**Which biaxial strain in the (001) plane gives BaTiO3 (P4mm) the wanted maximum zone-centre phonon frequency without LO shift**

This entry records a search over biaxial strain in the (001) plane for BaTiO3 (P4mm). The target is a maximum zone-centre phonon frequency without LO shift of 522.3 cm⁻¹, within 3.0 cm⁻¹, and each run is a PBEsol calculation in VASP 6.6.1. The available runs cover -1.5, -0.75, 0, +0.75 and +1.5 % and nothing in between.

At 0 % the result is 513.8 cm⁻¹. The value is too low. With a single run I cannot tell the direction, so I make a second run at +1.5 %, which gives 495.8 cm⁻¹.

Drawing a straight line through the last two results puts the target at about -0.71 %. At -0.75 %, the nearest setting I can use, the result is 527.7 cm⁻¹. The search ends without a match. The target, 522.3 cm⁻¹, falls between the results for the neighbouring settings -0.75 % and 0 %, and neither of them is close enough. I list -0.75 % as the nearest, with 527.7 cm⁻¹. Interpolating linearly between the two, I would expect the target at about -0.46 %.